# Formation energy across a set of crystals of four elements

This section looks for a formation energy of −2.8837 eV/atom, to within 0.1000 eV/atom, among 12 crystals of four elements. The formation energy of each candidate is computed separately with PBEsol in Quantum ESPRESSO. The mean nearest-neighbour distance of each candidate, known from earlier calculations, is listed below.

| candidate | structure | mean nearest-neighbour distance (Å) |
|---|---|---|
| ZrHfCrN3 | I4mm | 2.110 |
| Y2AsPSe8 | I-4m2 | 2.409 |
| Al2GeSnO6 | R3 | 1.938 |
| ZrTaSi2Ge2 | C2 | 2.624 |
| CaFe2S2O | Pmmn | 2.075 |
| ZrVCN | P3m1 | 2.153 |
| Mg2HfTiO6 | P4mm | 1.922 |
| GeSnTeSe | R3m | 2.850 |
| RbLiTa2O6 | Pmm2 | 2.030 |
| Ti2NbVO8 | Pmmm | 1.961 |
| Ti4AlSnC2 | P-6m2 | 2.303 |
| AlNiCuAg | P4mm | 2.502 |

Earlier results for crystals of four elements show that those with a larger mean nearest-neighbour distance mostly have a higher formation energy. This trend guides the choice of candidates. A first calculation for Y2AsPSe8 gives −0.6915 eV/atom. This lies above the target. With its smaller mean nearest-neighbour distance of 1.938 Å, Al2GeSnO6 is calculated next and gives −2.1232 eV/atom. This is too high, so a crystal with a smaller mean nearest-neighbour distance is next: Mg2HfTiO6, with a mean nearest-neighbour distance of 1.922 Å. It gives −2.8750 eV/atom. This result lies within the tolerance, so this crystal is the one looked for.